# The share of Te replaced by Se at which PbTe (rock salt) reaches the wanted lattice parameter a

We looked for the share of Te replaced by Se that brings the lattice parameter a of PbTe (rock salt) to 6.20 Å, with a tolerance of 0.02 Å, using PET-OMAD-S in UPET 0.3.1. The calculations could be done at 0, 25, 50, 75 and 100 % only.

We started at 25 % and got 6.37 Å.

This is higher than we want, and we need a second point to see which way to go. At 0 % we get 6.44 Å.

Drawing a straight line through the last two results puts the target near 86 %, so we ran the closest available setting, 75 %, and got 6.20 Å.

This is close enough to 6.20 Å, and we are done after three runs.